Sought: the biaxial strain in the (001) plane at which TiO2 (Fd-3m) has a volume per atom of 25.41 Å³, within 0.01 Å³. Calculations with Buckingham in LAMMPS. The available settings are limited to -2.4, -1.2, 0, +1.2 and +2.4 %.

At +2.4 %: 25.57 Å³. As stretching a crystal usually gives it more volume, a value that is too high points to 0 %. That run gives 25.50 Å³. By a straight line through the last two runs, the target lies at about -3.1 %. Run at -2.4 %, the nearest available: 25.29 Å³. A straight line through the last two results points to about -1.0 %. The nearest setting, -1.2 %, gives 25.41 Å³. That matches 25.41 Å³ within tolerance, and the search stops here, after four runs.